Target minimum direct gap: a search among crystals that contain germanium

Which of these 8 crystals that contain germanium has a minimum direct gap of 1.8 eV, to within 0.2 eV? We find out by calculating candidates one after another with PBE+SOC in SIESTA. We did not relax the structures in this step. That had already been done with PBEsol. The table gives the mean atomic mass of each candidate, which is known in advance.

```
candidate  structure  mean atomic mass (u)
SiGe3          P-4m2                 61.49
Zr2SiGeO8         P3                 34.26
SiGe2           P3m1                 57.78
MgGePN          P3m1                 35.48
Si7Ge             Cm                 33.65
Si2GeO6           C2                 24.98
Si3GeO8           C2                 23.74
Si2Ge           Imma                 42.93
```

Among crystals that contain germanium, those with a higher mean atomic mass mostly have a smaller minimum direct gap, judging by earlier results. That shapes which candidate we try.

Our first run is on Si2GeO6, which gives 4.9 eV. Above target, so on to Si2Ge, where the mean atomic mass is higher (42.93 u). It gives 0.5 eV. Linear estimate from the last two results: a mean atomic mass of about 37.63 u. Among the candidates left, MgGePN is closest (35.48 u) and gives 1.9 eV. The search is done, since this crystal is the match. Total: three runs.